## Crystals of space group I-4m2 with a prescribed bulk modulus

Task: find, among 13 crystals of space group I-4m2, a crystal whose bulk modulus is 200.76 GPa (tolerance 7.00 GPa). Method: PBE, program: VASP 6.6.1, one candidate per run.

Earlier calculations give the formation energy for each candidate, as listed below.

```
candidate,formation energy (eV/atom)
CdHg4S5,-0.2245
GeSnO4,-1.5239
Be4CdSe5,-0.7121
ZnHg4Te5,-0.2121
Al2TlP3,-0.3205
In2TlP3,-0.0817
K5SrCaP3,-0.5050
HfSi2SnO8,-2.6351
YNbSi2O8,-2.9039
ZrHfTiSiO8,-3.1846
Ga2TlP3,-0.1786
AlGa2As3,-0.3932
Zn4BeSe5,-0.7039
```

Earlier results for crystals of space group I-4m2 show that those with a higher formation energy mostly have a lower bulk modulus. This guides the choice of the next candidate.

1. First candidate: GeSnO4, with 147.97 GPa.
2. The last result is too low, so the next candidate has a lower formation energy: HfSi2SnO8, with -2.6351 eV/atom. It gives 198.33 GPa.

The result is within the tolerance, so this is the crystal that was looked for.